Which of 13 crystals of three elements has a Young's modulus of 149.7 GPa, within 10.0 GPa? We calculate the Young's modulus one candidate at a time with PET-OMat-S in UPET.

From earlier calculations we already know the volume per atom of every candidate. The table collects these values.

| candidate | structure | volume per atom (Å³) |
|---|---|---|
| CrRuB8 | P2/m | 7.739 |
| TiWC | Pna2_1 | 12.641 |
| ScTaGa2 | Pmn2_1 | 18.098 |
| Ti4Al7Rh | Pmmm | 15.667 |
| Li3AuCl4 | I4/mmm | 19.119 |
| Ti3TaO8 | Cmmm | 11.080 |
| FeNi2Ir3 | P3m1 | 12.873 |
| AlGa7Ag4 | Amm2 | 20.057 |
| Ru3OsP8 | C2/m | 14.792 |
| MnFe2Co | Cmcm | 10.224 |
| WSeO6 | P4/mmm | 13.551 |
| AlGaSe3 | C2/m | 23.052 |
| TaMnZn | Ama2 | 14.066 |

To choose candidates, we use a trend from earlier results: among crystals of three elements, a larger volume per atom mostly comes with a lower Young's modulus.

The first candidate is WSeO6, and its Young's modulus comes out as 266.9 GPa. Too high, so we turn to a larger volume per atom and pick ScTaGa2 (18.098 Å³). The result is 150.0 GPa. With this the target 149.7 GPa is reached, and this crystal is our answer. The search uses two runs.